Density of states near the Fermi level of Ni2AsBr (P-6m2) as a function of pressure: locating a target value

Using the unnamed code with PBEsol, a series of runs is made to locate the pressure at which the density of states near the Fermi level of Ni2AsBr (P-6m2) matches 0.53 states/eV per atom to within 0.01 states/eV per atom. The available runs are restricted to 0, 5, 10 and 15 GPa.

At 0 GPa, the starting point, the result is 0.70 states/eV per atom. The first run was made at one end of the range of settings, and its value came out too high. Only settings on one side of it therefore remain, so 10 GPa was run next, giving 0.52 states/eV per atom. The search therefore stops at 10 GPa, where the value of 0.52 states/eV per atom meets the target of 0.53 states/eV per atom. In all, two runs were needed. Interpolation between the results puts the setting for exactly 0.53 states/eV per atom at approximately 9.44 GPa.